# Selecting the biaxial strain in the (001) plane for a given band gap in MgPb2SeS2 (Immm)

The aim is to determine the biaxial strain in the (001) plane at which the band gap of MgPb2SeS2 (Immm) reaches 0.413 eV to within 0.030 eV. The question is addressed through calculations with SCAN in VASP 6.6.1. The crystal structures used in these calculations had previously been relaxed with PBE. Runs were possible at -3.6, -2.4, -1.2 and 0 % only, and the discussion below is confined to these settings.

A first run is made at 0 %, yielding 0.772 eV. With the initial run placed at the end of the range and its result lying above the target, every remaining candidate setting lies on a single side. Of these, -1.2 % is taken next, and it gives 0.630 eV.

The previous step brought the value closer to the target without reaching it. Continuing in the same direction, a run at -2.4 % yields 0.475 eV. Although the change went the right way, it fell short of the target, so the setting is advanced to -3.6 %. The result there is 0.307 eV. Although the target of 0.413 eV falls between the results obtained for -3.6 % and -2.4 %, which are neighbouring settings, neither result lies within the tolerance. Of the two, -2.4 % comes closest, giving 0.475 eV. A straight line drawn between the two results would meet the target at roughly -2.8 %.